**Picking out one of the point defects in crystals that contain selenium by its maximum gap near the Fermi level**

Here 9 point defects in crystals that contain selenium are screened for a maximum gap near the Fermi level of 1.467 eV, with a tolerance of 0.060 eV, by calculating one candidate after the other with HISS in the unnamed plane-wave code.

The table below lists the distance to the site's neighbours for each candidate, taken from earlier calculations.

| candidate | crystal structure | defect | mean distance to neighbours (Å) |
|---|---|---|---|
| CuAgHgSiSe4 | I-4 | Bi-doped, cell of 32 atoms | 2.83 |
| Cu3PSe4 | Pmn2_1 | S-doped, cell of 32 atoms | 2.27 |
| CdAg2SnSe2S2 | Fmm2 | O-doped, cell of 32 atoms | 2.27 |
| MgPSe3 | – | Bi-doped, sheet, cell of 40 atoms | 2.57 |
| Sc2Se3 | R-3 | Sn-doped, cell of 40 atoms | 2.80 |
| InAgSe2 | I-42d | S-doped, cell of 40 atoms | 2.52 |
| CdHg2Se2S | Cmc2_1 | As-doped, cell of 36 atoms | 2.64 |
| Ag2HgSiSe2S2 | C2 | O-doped, cell of 32 atoms | 1.58 |
| CdSe | wurtzite | Zn-doped, cell of 36 atoms | 2.48 |

Among point defects in crystals that contain selenium, earlier results indicate that a larger distance to the site's neighbours usually goes with a smaller maximum gap near the Fermi level. That trend is used to guide the search.

The search begins with As-doped CdHg2Se2S, for which the maximum gap near the Fermi level is 0.565 eV. The result is too low, so a crystal whose distance to the site's neighbours is smaller comes next. That is S-doped Cu3PSe4 (2.27 Å), which gives 1.986 eV. A straight line through the last two results puts the target at a distance to the site's neighbours of about 2.41 Å. Of the remaining candidates, Zn-doped CdSe comes closest at 2.48 Å, and it gives 1.997 eV. The result for Zn-doped CdSe moved away from the target, against the rule of thumb, so the distance to the site's neighbours is evidently not all that matters. The search continues regardless. Being too high, this calls for a candidate with a distance to the site's neighbours that is larger. Bi-doped MgPSe3, at 2.57 Å, gives 1.503 eV. Since this meets the target value 1.467 eV, the search is finished.